# Finding the right share of S replaced by Se for a chosen lattice parameter a in TiS2 (single layer)

The goal is a lattice parameter a of 3.34 Å for TiS2 (single layer), give or take 0.01 Å. The question is what share of S replaced by Se gets there. We use PBE calculations in GPAW to find out. Runs were possible at a fixed set of settings only. These were 0, 25, 50, 75 and 100 %.

At 50 %, the calculation gives 3.41 Å. That is too high. One run does not show which way to go, so we try 75 %. It gives 3.45 Å. Fitting a straight line to the last two runs gives about 6 %. So the next run is at 0 %. It gives 3.34 Å. This is close enough to the target of 3.34 Å. The search stops after three runs.